The aim is to identify which of 8 crystals of space group P-4m2 has a minimum optical phonon frequency of 198 cm⁻¹, within 7 cm⁻¹. The minimum optical phonon frequency is calculated for one candidate at a time with RPBE in SIESTA. Values of volume per atom from earlier calculations are given for all candidates in the following table.

```
candidate  volume per atom (Å³)
In2SbAs                   34.69
HfSiC2                    13.55
NbGe2Sn                   29.50
AlSbP2                    26.20
AlInP2                    24.12
Al2AsP                    22.77
Al2SbAs                   27.46
ZrGe2Sn                   31.41
```

The choice of candidates is guided by earlier results for crystals of space group P-4m2, in which a larger volume per atom mostly goes with a lower minimum optical phonon frequency.

1. The search begins with NbGe2Sn, giving 41 cm⁻¹.
2. To bring the value up, the next pick had a smaller volume per atom. It was HfSiC2, whose volume per atom was 13.55 Å³, and the result was 219 cm⁻¹.
3. To bring the value down, the search moved to a larger volume per atom: Al2AsP, with 22.77 Å³, gave 124 cm⁻¹.

The search was ended without a match. On the basis of the results so far and the rule that guided the search, the wanted crystal is expected to have a volume per atom between 13.55 Å³ and 22.77 Å³, but none of the untried candidates falls in that range. The closest result was obtained for HfSiC2, at 219 cm⁻¹.